A worked search: elastic constant C33 across crystals that contain tantalum

Which of 11 crystals that contain tantalum has an elastic constant C33 of 328.75 GPa, to within 8.00 GPa? We calculate the elastic constant C33 for one candidate at a time, using PET-OMat-S in UPET. Before we begin, it helps to look at the mean nearest-neighbour distance of each candidate, known from earlier calculations.

```
candidate   structure  mean nearest-neighbour distance (Å)
TiTa2Mo3       P4/mmm                                 2.78
TaV2SiC2         P3m1                                 2.17
HfTaRu4Si4     P4/mmm                                 2.47
Ta3MoN2          P3m1                                 2.17
TaNbO4         I4_1md                                 2.02
Ta2NiRuSi2       R-3m                                 2.51
HfTaNb2C4         R3m                                 2.25
TaAl2Cu        I4/mmm                                 2.72
TaCu6W         P4/mmm                                 2.62
Ta7Cu6           R-3m                                 2.59
Y4TaN5             I4                                 2.24
```

A helpful pattern from earlier results on crystals that contain tantalum is that a larger mean nearest-neighbour distance usually comes with a lower elastic constant C33. We follow it when choosing.

Our first calculation is for TaCu6W, and it gives 294.15 GPa.

That is too low, so we pick a crystal with a smaller mean nearest-neighbour distance: HfTaRu4Si4, whose mean nearest-neighbour distance is 2.47 Å. It gives 318.05 GPa.

Too low. Following the rule of thumb, we move to a smaller mean nearest-neighbour distance and try Y4TaN5 (2.24 Å), which gives 228.10 GPa.

For Y4TaN5, the result moved away from the target, not towards it. The mean nearest-neighbour distance clearly does not tell the whole story, so the search goes on. We are below the target, so we go to TaNbO4, whose mean nearest-neighbour distance is smaller at 2.02 Å. This gives 331.29 GPa.

This is close enough, so this crystal is our answer after four runs.